### Finding the strain along [100] under uniaxial stress that gives La2AuIrSi2 (Imm2) a chosen uniaxial stress

This section describes a search: at which strain along [100] under uniaxial stress does the uniaxial stress of La2AuIrSi2 (Imm2) come to -1.059 GPa, within 0.090 GPa? The calculations were done with PET-OMAD-S, using UPET. Keep in mind that calculations can be run only at -3, -1.5, +1.5 and +3 %, so the answer has to be one of these settings.

The first run, at +1.5 %, gives 1.022 GPa. The result so far is too high, and more stretching needs more tensile stress. On that basis the search continues with -3 %, which returns -1.033 GPa. Since this is within the tolerance, we stop here.